Search over pressure for the lattice parameter a of NaCl (rock salt)

NaCl (rock salt): vary pressure until the lattice parameter a is 5.3877 Å (tolerance 0.0200 Å). Calculated with PBE using CP2K 2026.2. Runs are available only at 0, 2, 4, 6 and 8 GPa.

Start at 0 GPa. Result: 5.6983 Å. Value so far is too high. Since pressure usually shortens the lattice parameters, the next setting is 2 GPa, which gives 5.5640 Å. From a linear fit to the last two runs, target near 4.6 GPa. Closest setting 4 GPa gives 5.4633 Å. A line through the last two results gives about 5.5 GPa. Nearest setting is 6 GPa, result 5.3821 Å. This is within the tolerance around the target of 5.3877 Å, so the search ends here after four runs.